A mean nearest-neighbour distance of 2.0477 Å, within 0.0009 Å, is targeted for LiLaTi2O6 (I-42m) by varying the pressure. All runs were made in UPET 0.3.1 with PET-OMat-S. It should be kept in mind that calculations are possible at 0, 1.5, 3 and 4.5 GPa and at no other settings.

Starting at 0 GPa, the result is 2.0596 Å. The value so far is too high. Since pressure usually brings the atoms closer together, the next run uses 3 GPa, which gives 2.0478 Å. The target of 2.0477 Å is thus met within tolerance, and the search stops here.